The question is which of 13 crystals that contain gallium has a formation energy of -0.2405 eV/atom, within 0.0500 eV/atom. The formation energy is calculated for one candidate at a time with PBEsol in Quantum ESPRESSO. Each candidate's mean atomic mass is known beforehand and shown below.

| candidate | structure | mean atomic mass (u) |
|---|---|---|
| AlGa2Sb3As4P2 | Cm | 74.4 |
| AlGaS3 | R-3c | 38.6 |
| Al2GaIn3As3P3 | Cm | 65.5 |
| Ga4As3F3 | Cm | 56.1 |
| AlGaCu2O4 | P2/m | 36.0 |
| AlGaIn4Sb6 | Cm | 107.2 |
| AlGaSe3 | C2/m | 66.7 |
| AlGa3SbAs3 | Cm | 72.8 |
| ScNbGa2Sb2 | Amm2 | 86.8 |
| Al2GaBP3N | Amm2 | 30.2 |
| Sc2GaN3 | C2/m | 33.6 |
| Al2Ga3N5 | Cm | 33.3 |
| AlGa4Sb2As3 | R3m | 77.4 |

To choose the next candidate, it helps that for crystals that contain gallium a higher mean atomic mass has mostly gone with a higher formation energy in earlier results.

Starting with AlGaS3, the calculated formation energy is -0.7670 eV/atom.

The value is below the target. A crystal with a higher mean atomic mass is needed, so I took Al2GaIn3As3P3 (mean atomic mass of 65.5 u), and it gives -0.3113 eV/atom.

From a straight line through the two most recent results, the target should sit at a mean atomic mass of about 69.7 u. The best match left is AlGaSe3 at 66.7 u, giving -0.5685 eV/atom.

Against the trend, AlGaSe3 ends up further from the target. That means the mean atomic mass does not account for everything. Since the result is too low, I moved to a crystal with a higher mean atomic mass, namely AlGa4Sb2As3 (77.4 u), which gives -0.2071 eV/atom.

With this result the crystal counts as a match for -0.2405 eV/atom, and no further candidates need to be checked.